This section follows a search for the share of N replaced by C that brings the lattice parameter c of HfTi3N4 (P4/mmm) to 8.690 Å, with a tolerance of 0.004 Å, based on PBE runs in CP2K. Runs are available at 0, 6.25, 12.5 and 25 % and at no other settings, which means the setting in question can only be one of these.

The search begins at 6.25 %, where the result is 8.679 Å. Being too low, this value calls for a second run to settle the direction, made at 25 % and giving 8.727 Å.

From a straight line through the last two runs, the target should be reached at about 10.5 %. The next run is therefore made at 12.5 %, the nearest setting available, and gives 8.692 Å. Since the value is within the tolerance, the search ends at this run, having used three runs in total.

Taken together, the runs described above are summarized below in the order of their execution.

| share replaced (%) | c (Å) |
|---|---|
| 6.25 | 8.679 |
| 25 | 8.727 |
| 12.5 | 8.692 |